Selection of crystals of space group Pmm2 by maximum zone-centre phonon frequency without LO shift

Among 11 crystals of space group Pmm2, one is sought whose maximum zone-centre phonon frequency without LO shift equals 387.5 cm⁻¹, to within 20.0 cm⁻¹. Candidates are calculated one after another with PBEsol, using the unnamed code. The mean nearest-neighbour distances of the candidates are known from previous calculations and are given below.

| candidate | mean nearest-neighbour distance (Å) |
|---|---|
| TiNbCN | 2.194 |
| RbScSeO | 2.339 |
| ZrHf2Pb3O9 | 2.131 |
| MgZn5S6 | 2.329 |
| NiPdSi2 | 2.358 |
| AlCuAg2 | 2.701 |
| Sr2LaNbO6 | 2.089 |
| BaSrZr2O6 | 2.206 |
| NbVCN | 2.135 |
| GaIn3P4 | 2.453 |
| SrCaPI | 2.860 |

Among crystals of space group Pmm2, previous calculations indicate that a larger mean nearest-neighbour distance generally accompanies a lower maximum zone-centre phonon frequency without LO shift. The search is directed accordingly.

The search begins with NbVCN, for which the calculation gives 635.1 cm⁻¹. Since the value exceeds the target, the search turns to a crystal with a larger mean nearest-neighbour distance, namely GaIn3P4 (2.453 Å). The result is 349.5 cm⁻¹. A straight line through the last two results places the target at a mean nearest-neighbour distance of about 2.411 Å. Among the remaining candidates, NiPdSi2 comes nearest, with 2.358 Å, and gives 390.3 cm⁻¹. Accordingly, this is the crystal sought, and no further candidates need to be examined.